Crystals of space group Amm2 screened for a given shear modulus

The task was to find which of 12 crystals of space group Amm2 had a shear modulus of 81 GPa, within 3 GPa. The shear modulus was calculated with PBE in the unnamed plane-wave code for one candidate at a time. The table below gives the volume per atom for each candidate, taken from calculations made earlier.

| candidate | volume per atom (Å³) |
|---|---|
| MgZnCd2O4 | 15.11 |
| Sr4In2PN | 30.51 |
| Zn3CdSeS3 | 22.40 |
| V2W5N7 | 9.89 |
| In4SbAsP2 | 29.61 |
| Ba2HfTiO6 | 14.23 |
| Ba2Sr2RuMoO8 | 14.86 |
| Ti3CoPd2Ge3 | 15.17 |
| Mg3CdSeS3 | 24.70 |
| Ba2TiSnO6 | 14.04 |
| MgZnCd2S4 | 24.91 |
| KNaAu2S2 | 27.85 |

Earlier results for crystals of space group Amm2 showed that those with a larger volume per atom mostly had a lower shear modulus, and this guided the choice of candidates. We started with Mg3CdSeS3, which gave 18 GPa. The value fell short of the target, so the search turned to a crystal with a smaller volume per atom, Ti3CoPd2Ge3 at 15.17 Å³. The result was 65 GPa. From the last two results, a linear estimate pointed to a volume per atom of about 11.93 Å³. Among the remaining candidates, V2W5N7 was closest, with 9.89 Å³, and its result was 195 GPa. A linear estimate from the last two results placed the target near a volume per atom of 14.52 Å³. The closest remaining candidate was Ba2HfTiO6 (14.23 Å³), which gave 83 GPa. This was the crystal in question, found after four runs.